### Finding the biaxial strain in the (001) plane that gives La2Ti2O7 (Cmc2_1) a chosen mean nearest-neighbour distance

Calculations with PET-MAD-S 1.6 in UPET are used to find at which biaxial strain in the (001) plane the mean nearest-neighbour distance of La2Ti2O7 (Cmc2_1) equals 1.984 Å, within 0.001 Å. Calculations are available only at 0, +1, +2 and +3 %.

At +2 %, the first calculation gives 1.992 Å.

The value found up to this point is too high. Stretching a crystal usually moves its atoms apart, so the search moves to +1 %, where the result is 1.984 Å.

Since the value is now within the tolerance, no further runs are needed. The search took two runs in all.